**The biaxial strain in the (0001) plane at which AlInAsP (R3m) reaches a target maximum zone-centre phonon frequency without LO shift**

We search for the biaxial strain in the (0001) plane that sets the maximum zone-centre phonon frequency without LO shift of AlInAsP (R3m) to 349 cm⁻¹ within 1 cm⁻¹. Each run uses PBEsol in the unnamed code. Calculations are available only at 0, +1, +2 and +3 %.

The initial setting is 0 %. It yields 378 cm⁻¹.
A value that is too high results from the first, extreme setting. Only the settings on one side stay in play. +2 % follows and gives 354 cm⁻¹.
The last step went the right way but not far enough. We continue to +3 %. It gives 350 cm⁻¹.
This is within the tolerance, so no further run is needed.